Finding a crystal with a target minimum direct gap among crystals that contain sodium

Which of 8 crystals that contain sodium has a minimum direct gap of 0.582 eV, within 0.100 eV? To answer this, we run LDA calculations in GPAW 26.7.0, one candidate at a time. The calculations use crystal structures that we relax beforehand with PBE+D3(BJ).

The table below lists the known mean atomic mass of each candidate.

```
candidate,structure,mean atomic mass (u)
NaAuICl,Pmm2,95.58
NaSbBr2Cl2,Pm,62.58
NaBH4O4,P2_1/c,10.18
NaNbSb2O6,P4mm,45.54
Na2Tl2Br2O,I4/mmm,90.08
NaAlBr4,Cmmm,61.60
Rb2Na2Br2O,I4/mmm,56.10
Na2SnH6O6,R-3,17.78
```

For crystals that contain sodium, earlier results link a higher mean atomic mass to a smaller minimum direct gap in most cases, and this guides the choice.

The first candidate is NaNbSb2O6, and its minimum direct gap is 1.171 eV. Because the result is too high, we move to a higher mean atomic mass and choose Rb2Na2Br2O (56.10 u). Its result is 0.834 eV. From a linear estimate based on the last two results, we expect the target near a mean atomic mass of 64.00 u. The nearest remaining candidate is NaSbBr2Cl2, at 62.58 u, which yields 2.023 eV. The result for NaSbBr2Cl2 moves away from the target, against the rule of thumb, so the mean atomic mass is not all that counts. We continue the search. To bring the result down, we look for a crystal with a higher mean atomic mass. Na2Tl2Br2O, at 90.08 u, gives 0.625 eV. That is close enough to 0.582 eV, and the search ends with this crystal.